Locating a wanted electron affinity among films that contain tellurium

Calculations with PBEsol in ABINIT search 11 films that contain tellurium for an electron affinity of 3.051 eV, within 0.050 eV, one candidate at a time. The following table reports the band gap of each candidate as known from earlier calculations.

```
candidate           crystal structure                     film  band gap (eV)
Sc2TeSeO(11-20)                   R3m                    5.5 Å           1.33
Cd2Pb3Te2S3(11-20)                R3m                    8.4 Å           1.03
Sc2GeTe3Se(100)                  Imm2                    8.6 Å           0.37
MgTe(110)                           –  12 Å, Te at the surface           0.53
Hg5TeSe2S2(100)                  Imm2                    4.3 Å           0.86
Li2Te(111)               antifluorite                    3.7 Å           3.15
Zn2TeSe(110)                        –   8 Å, Te at the surface           1.64
ZnTe(110)                 zinc blende                    4.3 Å           2.32
TeSe(100)                          C2                   22.3 Å           0.25
Mg3Te2S(110)                        –   12 Å, S at the surface           0.56
BiSbTe(11-20)                    P3m1                    6.6 Å           0.37
```

The choice follows a trend from earlier results for films that contain tellurium: those with a larger band gap mostly have a smaller electron affinity.

For the first candidate, Zn2TeSe(110), the calculation gives 3.376 eV. Too high, so we pick a crystal with a larger band gap. The choice is ZnTe(110), at 2.32 eV, which gives 3.033 eV. This matches the target of 3.051 eV, and the search stops after two runs.